## Which value of the thickness of a hydrogen-capped film with (110) faces gives C (diamond) the wanted minimum direct gap

We sought the thickness of a hydrogen-capped film with (110) faces at which the minimum direct gap of C (diamond) reaches 3.22 eV, within 0.04 eV. The minimum direct gap was calculated with r2SCAN+D3(BJ)-ATM in the unnamed code. Only 3.8, 8.8, 13.8 and 18.9 Å are available as settings for the runs.

The first run, at 18.9 Å, gives 2.36 eV. The result of the first run was too low. That run used a setting at the end of the range, so only one side was left to search. With 8.8 Å, the value was 2.50 eV.

The value moved toward the target but did not reach it. The next run, at 3.8 Å, gives 3.20 eV. This lies within the tolerance, which ends the search after three runs.

The table summarizes the runs described above in chronological order.

```
thickness (Å)  minimum direct gap (eV)
18.9                              2.36
8.8                               2.50
3.8                               3.20
```